**Screening films with (101) faces for a target ionisation energy**

The task here is to pick out, from 9 films with (101) faces, one with an ionisation energy of 6.4 eV to within 0.1 eV. The ionisation energy is calculated one crystal after another, using HSEsol in VASP 6.6.1. Structures: relaxed earlier with PBEsol, then used as they were.

Earlier calculations give the band gap of every candidate, listed below.

<table>
<tr><th>candidate</th><th>crystal structure</th><th>film</th><th>band gap (eV)</th></tr>
<tr><td>RbK2In3Te6(101)</td><td>–</td><td>8 Å, K at the surface</td><td>2.1</td></tr>
<tr><td>Sc2BiSeBrO3(101)</td><td>–</td><td>7 Å, Se at the surface</td><td>3.5</td></tr>
<tr><td>InTe(101)</td><td>I4/mcm</td><td>8.1 Å</td><td>0.6</td></tr>
<tr><td>BiSbTeO2(101)</td><td>–</td><td>8 Å, Sb at the surface</td><td>1.4</td></tr>
<tr><td>RbIn3Au2Te6(101)</td><td>–</td><td>8 Å, Au at the surface</td><td>1.8</td></tr>
<tr><td>Sc2BiSBrO3(101)</td><td>–</td><td>7 Å, S at the surface</td><td>3.9</td></tr>
<tr><td>Cs2RbIn3Te6(101)</td><td>–</td><td>8 Å, Cs at the surface</td><td>2.0</td></tr>
<tr><td>RbInTe2(101)</td><td>–</td><td>8 Å, Rb at the surface</td><td>2.1</td></tr>
<tr><td>Sc2BiBrO4(101)</td><td>P4/mmm</td><td>3.6 Å</td><td>3.4</td></tr>
</table>

For films with (101) faces, previous results show the ionisation energy is mostly higher where the band gap is larger. We use this to pick the next candidate.

First candidate: Sc2BiSBrO3(101). Its ionisation energy comes out at 7.2 eV. Too high. Going to a smaller band gap, I picked Sc2BiBrO4(101) (3.4 eV), which gives 6.5 eV. This crystal fits the target of 6.4 eV. The search ends here.